Among 10 crystals that contain zirconium, a crystal with a band gap of 2.24 eV, within 0.20 eV, is sought. The candidates are calculated individually with revPBE in ABINIT.

Earlier calculations provide the mean nearest-neighbour distance for every candidate, as given in the following table.

| candidate | mean nearest-neighbour distance (Å) |
|---|---|
| ZrHfS4 (P-4m2) | 2.552 |
| ZrO2 (fluorite) | 2.227 |
| ZrMoH (Amm2) | 2.038 |
| ZrHfO4 (P-4m2) | 2.072 |
| PbZrO3 (cubic perovskite) | 2.278 |
| ZrO2 (P4_2/nmc) | 2.076 |
| ZrW2 (cubic Laves) | 2.872 |
| YZr3 (Cu3Au type) | 3.303 |
| CeZr3 (Cu3Au type) | 3.287 |
| ScZr3 (Cu3Au type) | 3.228 |

The selection is guided by a trend seen in earlier results for crystals that contain zirconium: those with a larger mean nearest-neighbour distance tend to have a smaller band gap.

ScZr3 is calculated first. Its band gap is 0.00 eV. The last value being too low, ZrHfS4 follows, with a smaller mean nearest-neighbour distance of 2.552 Å. It returns 0.92 eV. Since the value falls short of the target, the next candidate has a smaller mean nearest-neighbour distance. This is ZrO2 (fluorite) (2.227 Å), which yields 3.30 eV. On a linear estimate from the last two results, a mean nearest-neighbour distance of roughly 2.372 Å is required. The nearest remaining candidate is PbZrO3, at 2.278 Å, which yields 2.34 eV. After four runs, PbZrO3 is found to meet the target of 2.24 eV, with 2.34 eV.